At what pressure does GaInO3 (P6_3/mmc) reach a volume per atom of 11.900 Å³, within 0.020 Å³? I addressed this with a series of PET-OMat-S calculations in UPET. Calculations can be carried out only at the following settings: 0, 1.5, 3 and 6 GPa.

My first run used 0 GPa and gave a value of 12.014 Å³.

It is known that pressure lowers the volume per atom. As my value so far was too high, I moved to 1.5 GPa, where the calculation gave 11.908 Å³. The result agrees with the target within the tolerance, and the search was complete after two runs.